Which biaxial strain in the (001) plane puts the mean nearest-neighbour distance of Cu3HgC (Pm-3m) at 2.174 Å, allowing 0.002 Å either way? Runs with MACE-MPA-0 in MACE provide the answer. The calculations could be run only at -2.4, -1.2, 0, +1.2 and +2.4 %.

A first run at 0 % returns 2.166 Å. The value stands too low at this point. Because stretching a crystal usually moves its atoms apart, the right move is clear. The search goes to +1.2 %. There it finds 2.169 Å. Following a straight line through the last two points leads to about +3.2 %. The nearest setting on offer is +2.4 %, and it yields 2.173 Å. The value falls within the tolerance. With three runs, the search is complete.